The question addressed was at what biaxial strain in the (100) plane the mean nearest-neighbour distance of Na4Au2SbAs (Amm2) would be 2.8426 Å, with a tolerance of 0.0030 Å. It was answered by a series of PBE calculations in VASP 6.6.1. Runs were possible only at the following settings: -1.5, -0.75, 0, +0.75 and +1.5 %.

The search began at 0 %, where the result was 2.8296 Å. The current value was too low, and because stretching a crystal usually moves its atoms apart, the search turned to the side this implied. At +0.75 % the result was 2.8428 Å. This value satisfied the tolerance set for the target, and the search finished after two runs in total. Interpolating between the runs, the setting for precisely 2.8426 Å was estimated at about +0.739 %.